**Which of the crystals that contain aluminium meets a target formation energy?**

Which of 9 crystals that contain aluminium has a formation energy of −3.2021 eV/atom, within 0.1000 eV/atom? To answer this, the formation energy is calculated candidate by candidate at the PBE level using Quantum ESPRESSO. Earlier calculations provide the volume per atom for every candidate, as summarised in the following table.

\begin{tabular}{lr}
\hline
candidate & volume per atom (Å³) \\
\hline
Al6C3N2 (R-3m) & 11.4 \\
AlCoCu2 (P2/m) & 11.9 \\
LaScAl2O6 (I-42m) & 10.4 \\
AlInSbAs (P3m1) & 29.8 \\
AlCu (NiAs type) & 13.7 \\
AlB5P6 (Cm) & 13.1 \\
Al3In (Cmmm) & 19.3 \\
AlGa2InSe6 (Cm) & 26.3 \\
La2YAl3O9 (P-3m1) & 10.8 \\
\hline
\end{tabular}

For crystals that contain aluminium, earlier data suggest that the formation energy is mostly higher where the volume per atom is larger, which is used to direct the search. Al3In is calculated first and gives 0.1588 eV/atom. The result is above the target, so La2YAl3O9, with a smaller volume per atom of 10.8 Å³, is calculated next and gives −3.2305 eV/atom. Agreement with −3.2021 eV/atom is achieved within the tolerance, identifying this crystal as the one sought.